# Cd2AsI (R-3m): biaxial strain in the (10-10) plane for a specified density

The biaxial strain in the (10-10) plane that brings the density of Cd2AsI (R-3m) to 6.886 g/cm³ ± 0.010 g/cm³ is sought, using PBEsol in VASP 6.6.1. Only the following settings are available for runs: -2, -1, 0, +1 and +2 %.

Starting at 0 % gives 6.811 g/cm³. The current value is too low, and stretching a crystal usually lowers its density. The search therefore moves to -1 %. The result there is 6.881 g/cm³. The target is met within the tolerance, which ends the search.